The search looked for a bulk modulus of 59.61 GPa, within 1.00 GPa, among 15 crystals of four elements. Each candidate was calculated in turn in LAMMPS 22 Jul 2025 at the Stillinger-Weber level. Values of volume per atom from earlier calculations were available for all candidates and are given below.

| candidate | structure | volume per atom (Å³) |
|---|---|---|
| Hg6TeSeS4 | P3m1 | 26.8 |
| Zn3CdTe2Se2 | Fmm2 | 26.8 |
| Zn4TeSeS2 | P-42m | 22.8 |
| CdHg2Se2S | Imm2 | 27.0 |
| Zn6Te2SeS3 | Pmm2 | 23.3 |
| Zn2Cd2Se3S | Pm | 24.4 |
| Cd4HgTe3Se2 | R3m | 31.4 |
| Cd8Te6SeS | F-43m | 31.9 |
| Hg6Te4SeS | C222 | 31.2 |
| CdHg3Te2Se2 | Pm | 30.8 |
| Zn2Cd3Se3S2 | Cm | 24.5 |
| ZnCd3HgTe5 | Cm | 32.7 |
| Zn5TeSe3S | Imm2 | 23.4 |
| Zn5CdSe2S4 | Cm | 21.7 |
| Zn3Hg5Se7S | R3m | 25.6 |

The choice of candidates followed earlier results for crystals of four elements, in which a larger volume per atom mostly came with a lower bulk modulus.

For the first candidate, ZnCd3HgTe5, the result was 44.52 GPa.

Too low. The search moved to a smaller volume per atom and chose CdHg2Se2S, at 27.0 Å³, which gave 55.99 GPa.

A straight line through the last two results put the target at a volume per atom of about 25.2 Å³. Of the remaining candidates, Zn3Hg5Se7S came nearest, at 25.6 Å³, and it gave 59.34 GPa.

With this result the crystal sought was found, and no further candidates were calculated.